### InAlN2 (P3m1): finding the pressure that gives a chosen density

Which pressure brings the density of InAlN2 (P3m1) to 5.38 g/cm³, within 0.01 g/cm³? Calculations with PBE, carried out in VASP, settle this. Runs are possible at 0, 1.5, 3, 4.5 and 6 GPa and at no other setting.

A first calculation at 0 GPa gives 5.32 g/cm³.

The current value is too low. Since pressure raises the density, the setting should move accordingly. The next run uses 1.5 GPa. Its value is 5.37 g/cm³. This lies within the tolerance. The search ends here.